# Finding the biaxial strain in the (0001) plane at which AlGaO3 (R3) reaches a target minimum direct gap

The goal is to find the biaxial strain in the (0001) plane that brings the minimum direct gap of AlGaO3 (R3) to 3.257 eV, with a tolerance of 0.040 eV. Each run is a PBE calculation in Quantum ESPRESSO. You can only run the calculation at the following settings: 0, +0.75, +1.5 and +2.25 %.

Starting at 0 %, we obtain 3.758 eV. With +0.75 %, the next run gives 3.567 eV. This is the only direction left, because the first run used the last setting at one end of the range and its value was too high. A straight line through the last two runs reaches the target at about +1.97 %. The nearest available setting is +2.25 %, which gives 3.187 eV. Since the results at +0.75 % and +2.25 % bracket the target, we try +1.5 %, which lies between them, and get 3.378 eV. The target of 3.257 eV sits between the results for +1.5 % and +2.25 %, but no setting lies between these two, and neither result is within the tolerance. The closest is +2.25 %, with 3.187 eV. A straight line through both results hits the target at about +1.98 %.

Here are all of these runs together, in the order we carried them out.

| strain (%) | minimum direct gap (eV) |
|---|---|
| 0 | 3.758 |
| 0.75 | 3.567 |
| 2.25 | 3.187 |
| 1.5 | 3.378 |